Among 15 films with (010) faces, which one has an electron affinity of 4.76 eV, within 0.07 eV? I find out with PBE calculations in GPAW 26.7.0, one crystal at a time.

The table below lists the band gap of each candidate, taken from earlier calculations.

```
candidate         crystal structure    film  band gap (eV)
Sb4Te3Se3(010)                 C2/m   8.3 Å            1.0
Au2S3(010)                     Fdd2   7.2 Å            0.4
AlAgTeSe(010)                    Cc   4.4 Å            2.6
GaIn5As6(010)                    Cm  19.5 Å            0.3
InSb3Te4Se2(010)                 Cm   4.2 Å            1.4
KYC4(010)                      C2/m   7.7 Å            2.7
TaVO5(010)                   P2_1/m   9.4 Å            1.1
AlGa4As5(010)                    Cm   6.1 Å            0.4
B2AsN(010)                     C2/m   5.2 Å            0.3
Si3Ge5C2(010)                    Cm   3.7 Å            0.7
ZrHf3O8(010)                   Immm  10.3 Å            2.4
Zn2SeS(010)                  Pmc2_1  20.5 Å            1.6
Ti2SiTe6(010)                  C2/m   3.6 Å            0.5
Sr2ZnWO6(010)                P2_1/c   8.5 Å            2.3
MgZnO2(010)                      Cm   5.0 Å            2.1
```

To pick candidates, I rely on what earlier results show for films with (010) faces: those with a larger band gap mostly have a smaller electron affinity.

1. My first calculation is for Au2S3(010), which gives 4.86 eV.
2. I need a lower value, so I go to a crystal with a larger band gap. For Si3Ge5C2(010), with 0.7 eV, I get 4.30 eV.
3. From a linear estimate through the last two results, I expect the target near a band gap of 0.5 eV. The closest remaining candidate is Ti2SiTe6(010), at 0.5 eV. It yields 4.72 eV.

This is the crystal I was after, which ends the search.